### Finding the pressure that gives WMoO6 (P4/mmm) a target density

At what pressure does WMoO6 (P4/mmm) reach a density of 5.852 g/cm³, to within 0.008 g/cm³? To find out, we run r2SCAN calculations in VASP at several settings. Calculations are possible at 0, 2.5, 5 and 7.5 GPa, and at no other settings.

We start at 0 GPa and get 5.682 g/cm³. The result so far is too low. Since pressure raises the density, the next run moves to 2.5 GPa, which gives 5.739 g/cm³.

From the last two runs, a linear estimate lands at about 7.5 GPa. The closest setting we have is 7.5 GPa. There the value is 5.849 g/cm³. Since the value is within the tolerance, the workflow stops at this point.

The table below lists every run described above, in the order they were carried out.

```
pressure (GPa)  density (g/cm³)
0                         5.682
2.5                       5.739
7.5                       5.849
```